A crystal is sought among 9 crystals that contain oxygen whose band gap lies within 0.200 eV of 1.685 eV. The candidates are calculated in turn with r2SCAN, run in GPAW. The crystal structures were relaxed beforehand with PBEsol.

Known mean atomic masses of the candidates:

| candidate | mean atomic mass (u) |
|---|---|
| CdCu2SnO4 (P-3m1) | 52.78 |
| AlGa3O6 (R3) | 33.21 |
| TiO2 (P3_221) | 26.62 |
| CaZrTiPbO6 (Aem2) | 48.24 |
| Si6GeSnO16 (C2) | 25.66 |
| Ba2PbO4 (I4/mmm) | 77.98 |
| Li2TiMoO6 (R3) | 25.37 |
| CsVMo2O8 (P-3m1) | 41.98 |
| Ba2SrSn3O9 (Cmmm) | 57.49 |

For crystals that contain oxygen, earlier results suggest that a higher mean atomic mass usually comes with a smaller band gap, so the choice follows that trend.

For AlGa3O6, chosen first, the result is 4.080 eV. The result is above the target. The next candidate should have a higher mean atomic mass, and Ba2SrSn3O9 (mean atomic mass 57.49 u) gives 1.829 eV. This matches the target of 1.685 eV within the tolerance. The crystal sought has been found.